Using PBE in VASP 6.6.1, we look for the biaxial strain in the (0001) plane at which Al2CS (R3m) has a band gap of 0.85 eV, give or take 0.01 eV. The workflow supports runs at -3, -2, -1 and 0 % and at no other settings.

At -3 %, the first run gives 0.70 eV. A first run at the outermost setting gave a value that was too low. The only way to go from there is toward the other end, so we tried -2 % next and got 0.78 eV. A linear estimate based on the last two runs gives about -1.1 %. The closest available choice is -1 %, which yields 0.85 eV. That is within the tolerance, so the search stops here.